# Finding the pressure at which MoO3 (Cmcm) has the desired volume per atom

For MoO3 (Cmcm), the pressure is sought at which the volume per atom equals 12.4 Å³ to within 0.1 Å³. The calculations use rev-vdW-DF2 in Quantum ESPRESSO. The available settings are limited to 0, 1, 2 and 4 GPa, and no runs can be made at other values.

The first run, at 0 GPa, gives 12.8 Å³. The value obtained is too high. Physically, pressure lowers the volume per atom. The search accordingly proceeds to 2 GPa, with a result of 12.1 Å³.

Drawing a straight line through the last two results places the target at about 1.1 GPa. The run is made at 1 GPa, the nearest setting, and gives 12.4 Å³. This is within the tolerance, and the search ends here.